This problem asks for the pressure that brings the volume per atom of Ni7Si2Ge2 (P3m1) to 11.297 Å³, within 0.020 Å³. Each run is a PBEsol calculation in VASP 6.6.1. Runs are possible at 0, 3, 6 and 9 GPa, and at no intermediate or other setting.

The first run, at 9 GPa, gives 11.146 Å³. The result so far is too low, and since pressure lowers the volume per atom, the setting 6 GPa is the appropriate next step. It gives 11.294 Å³. The target is thus met within the tolerance, and the search concludes after two runs.